Matching a desired band gap among crystals of four elements

This search aims to find which of 11 crystals of four elements reaches a band gap of 1.6 eV, to within 0.2 eV. The calculations use HSE06 in VASP, one crystal after another.

Earlier calculations already provide the mean nearest-neighbour distance of each candidate, listed in the table below.

| candidate | mean nearest-neighbour distance (Å) |
|---|---|
| Sr2YFeO6 (Fm-3m) | 2.08 |
| LaY2Sc3O9 (Cm) | 2.13 |
| GaInCu2S4 (I-42m) | 2.33 |
| CuBSeS (I2_12_12_1) | 2.07 |
| LaYSi2O7 (C2) | 1.75 |
| CdGeAsP (Cc) | 2.42 |
| Be2Cd3Se4S (I-4m2) | 2.44 |
| ZnInAgTe3 (Cm) | 2.70 |
| ZnIn2SnP4 (I-42m) | 2.46 |
| ZnSiSbAs (C2) | 2.46 |
| Sc3Ga3WO12 (R3) | 1.93 |

Earlier results for crystals of four elements offer a useful guide: among them, a larger mean nearest-neighbour distance mostly goes with a smaller band gap. That pattern shapes the choice of which candidate to try.

The first candidate is ZnSiSbAs, and its band gap comes out at 1.1 eV. The value lies below the target. A smaller mean nearest-neighbour distance is needed, and CdGeAsP, with 2.42 Å, gives 1.1 eV. That is too low, so the next candidate should have a smaller mean nearest-neighbour distance: LaY2Sc3O9, with 2.13 Å. It gives 4.9 eV. Following a straight line through the last two points leads to a mean nearest-neighbour distance of about 2.38 Å. The best match left is GaInCu2S4, with 2.33 Å, and the calculation returns 1.5 eV. This is within the tolerance of the target value, so this crystal is the answer.